Target: a density of states near the Fermi level of 0.329 states/eV per atom, within 0.020 states/eV per atom. Candidates: 10 crystals of the CdI2 type. Method: PBE in GPAW, one candidate per run.

From earlier calculations, the candidates have the following volumes per atom:

| candidate | volume per atom (Å³) |
|---|---|
| Ni2Pt | 12.8 |
| Sc2C | 18.0 |
| RhTe2 | 24.7 |
| Al2Sn | 20.9 |
| Co2Pd | 12.6 |
| BaSi2 | 25.8 |
| Co2Ag | 13.4 |
| Al2Ge | 17.4 |
| NbMo2 | 16.4 |
| Al2Si | 15.7 |

For crystals of the CdI2 type, earlier results show volume per atom and density of states near the Fermi level mostly moving in opposite directions. A larger volume per atom therefore points to a lower density of states near the Fermi level.

For Al2Si, the first candidate, the density of states near the Fermi level comes out as 0.403 states/eV per atom. A larger volume per atom should lower the result, so NbMo2 (16.4 Å³) follows and gives 0.559 states/eV per atom. The result for NbMo2 moved away from the target, against the rule of thumb, so the volume per atom is not all that counts. The search goes on. Since the result lies above the target, Al2Sn comes next, with a larger volume per atom of 20.9 Å³. Its value is 0.485 states/eV per atom. This is too high, so the next candidate has a larger volume per atom: RhTe2, at 24.7 Å³. It gives 0.566 states/eV per atom. The value of RhTe2 went the wrong way, so the volume per atom does not settle the result on its own. The search continues. Since the result lies above the target, BaSi2 comes next, with a larger volume per atom of 25.8 Å³. Its value is 0.334 states/eV per atom. This crystal is the one sought, and the search ends.